### Search among crystals of two elements for a target volume per atom

Among 11 crystals of two elements, the search looks for a volume per atom of 21.390 Å³, allowing 0.300 Å³. Each candidate is calculated separately with r2SCAN+rVV10 in VASP. The following table gives the mean atomic mass of each candidate, known before the search.

```
candidate	structure	mean atomic mass (u)
BSe	R-3m	44.9
VB2	P6/mmm	24.2
SrO	P4/nmm	51.8
HfS2	Pa-3	80.9
ZrHg3	Cu3Au type	173.2
LiZn	Fd-3m	36.2
SnSe2	P6_3/mmc	92.2
Pd5B	I4/mmm	90.5
ZrCu	CsCl type	77.4
SiSn	I-4m2	73.4
B2S3	P3_121	23.6
```

For crystals of two elements, earlier results link a higher mean atomic mass to a larger volume per atom in most cases. Candidates are chosen with this in mind.

The search starts with LiZn, which gives 14.066 Å³. This is too low, so the next candidate has a higher mean atomic mass: SnSe2, with 92.2 u. It gives 24.951 Å³. The last two results define a straight line that reaches the target at a mean atomic mass of about 73.9 u. The next candidate, SiSn (73.4 u), gives 21.406 Å³. The crystal meets the criterion, so no further candidate is needed. Total: three runs.